We want to find, among 13 indium-doped crystals that contain aluminium, a crystal with a change in volume per atom of 1.50 %, allowing 0.05 % either way. The change in volume per atom is calculated for one candidate after another with PBEsol in GPAW 26.7.0.

Before we start, it helps to look at the distance to the site's neighbours of each candidate, which is known from earlier calculations.

| candidate | crystal structure | defect | mean distance to neighbours (Å) |
|---|---|---|---|
| GaAlAs2 | R3m | In-doped, cell of 28 atoms | 2.60 |
| Al7Cu | C2/m | In-doped, cell of 24 atoms | 2.88 |
| Al5B2As5P2 | R3m | In-doped, cell of 42 atoms | 2.54 |
| Li5AlAgSn | R3m | In-doped, cell of 32 atoms | 3.04 |
| ZnAl2 | P-3m1 | In-doped, cell of 24 atoms | 2.90 |
| ZnAl2SnO6 | P-3m1 | In-doped, cell of 40 atoms | 2.05 |
| AlGa5As6 | P3m1 | In-doped, cell of 36 atoms | 2.60 |
| SrAl2Si2 | P-3m1 | In-doped, cell of 30 atoms | 2.70 |
| Al2AsP | P3m1 | In-doped, cell of 36 atoms | 2.56 |
| AlGa2As3 | P6_3mc | In-doped, cell of 36 atoms | 2.60 |
| AlRu | CsCl type | In-doped, cell of 32 atoms | 2.64 |
| TiAl | Pmmm | In-doped, cell of 24 atoms | 2.92 |
| Ga3AlAs4 | Pmm2 | In-doped, cell of 32 atoms | 2.60 |

When we look at earlier results for indium-doped crystals that contain aluminium, a larger distance to the site's neighbours tends to go with a larger change in volume per atom. That gives us a sensible way to choose.

1. To begin, we take In-doped Al7Cu, which gives 2.33 %.
2. To bring the value down toward the target, we try In-doped Al5B2As5P2, with a smaller distance to the site's neighbours of 2.54 Å. The result is 1.01 %.
3. A linear estimate from the last two results suggests a distance to the site's neighbours of about 2.67 Å. Among the crystals still left, In-doped AlRu is nearest, at 2.64 Å. Its result is 1.48 %.

The search ends with In-doped AlRu, at 1.48 %. That meets the target, and it needed three runs.